**Finding a crystal with a wanted mean nearest-neighbour distance among crystals of space group P-4m2 that contain oxygen**

This search goes through 11 crystals of space group P-4m2 that contain oxygen to find one with a mean nearest-neighbour distance of 2.1551 Å, within 0.0090 Å. The mean nearest-neighbour distance is calculated with SevenNet-0 in SevenNet 0.13.0, one candidate at a time. Before starting, here is the mean atomic mass of each candidate, which is already known.

```
candidate     mean atomic mass (u)
Ba3Ca3AlBiO2                  80.0
GeSn3O8                       46.4
ZnHgO2                        74.5
LaNbO4                        49.3
ScNbO4                        33.6
LaTaO4                        64.0
ScTaO4                        48.3
YTaO4                         55.6
ZrGeO4                        38.0
TaAlO4                        45.3
Zr2HfNbO8                     48.5
```

What do earlier results for crystals of space group P-4m2 that contain oxygen tell us? Mostly, a higher mean atomic mass goes together with a larger mean nearest-neighbour distance, and we will let this guide the choice.

1. As a first try, ScTaO4 gives 2.0414 Å.
2. Because the result is too low, we choose LaNbO4, whose mean atomic mass of 49.3 u is higher. Its result is 2.2071 Å.
3. The value lies above the target. A crystal with a lower mean atomic mass is therefore next: Zr2HfNbO8, whose mean atomic mass is 48.5 u. It gives 2.0739 Å.

So far the search has not found a match. From the results and the rule that guided the search, the crystal we want should have a mean atomic mass between 48.5 u and 49.3 u, yet none of the remaining candidates falls in that range. The closest result came from LaNbO4, with 2.2071 Å.